Screening crystals that contain molybdenum by density

Among 11 crystals that contain molybdenum, I looked for one with a density of 6.8 g/cm³ to within 0.3 g/cm³, running PET-MAD-S 1.6 in UPET on one candidate after the other. For each candidate the mean atomic mass is already available, as listed here.

```
candidate          mean atomic mass (u)
NbAlMo (P3m1)                      71.9
HfNb2Mo3N6 (P3m1)                  61.3
Hf2WMoN4 (P-6m2)                   86.6
W2MoGe6 (C222)                     99.9
MoSiGe (Cmmm)                      65.6
Mo2P3F3 (Cmmm)                     42.7
TiMoC (I-4m2)                      51.9
Zr4Mo2BN (P-3m1)                   72.7
ZrMoN2 (C2/m)                      53.8
Ta2WMoCN (P2/m)                   111.3
CrNi2Mo (P4/mmm)                   66.3
```

Among crystals that contain molybdenum, a higher mean atomic mass has mostly gone with a higher density in earlier results, so the next candidate is chosen accordingly.

Starting with ZrMoN2, the calculated density is 7.9 g/cm³. The result is above the target, so I moved to a crystal with a lower mean atomic mass, namely Mo2P3F3 at 42.7 u. It gives 3.5 g/cm³. Linearly, the last two results point to a mean atomic mass near 51.0 u. The next candidate is TiMoC, whose mean atomic mass of 51.9 u is nearest, and it gives 6.7 g/cm³. That is within the tolerance, so this crystal is the one being looked for.